Target: a minimum direct gap of 1.0 eV, within 0.1 eV. Candidates: 8 crystals of space group I422. Each is calculated in turn with PBEsol, using GPAW.

For all candidates, the mean atomic mass is already available:

| candidate | mean atomic mass (u) |
|---|---|
| BaAl2Te4 | 100.24 |
| CsKH2F4 | 31.25 |
| SrCaO4 | 31.95 |
| NaAgB2Se4 | 58.55 |
| NaAgB2S4 | 35.09 |
| SrMgO4 | 29.32 |
| BaSrO4 | 48.16 |
| KNaGa2Te4 | 88.99 |

Earlier results for crystals of space group I422 show that those with a higher mean atomic mass mostly have a smaller minimum direct gap. This guides the choice.

First candidate: SrCaO4, with 3.1 eV. To lower the result, the next crystal has a higher mean atomic mass: NaAgB2Se4, 58.55 u, giving 1.0 eV. This crystal meets the target 1.0 eV, and the search ends.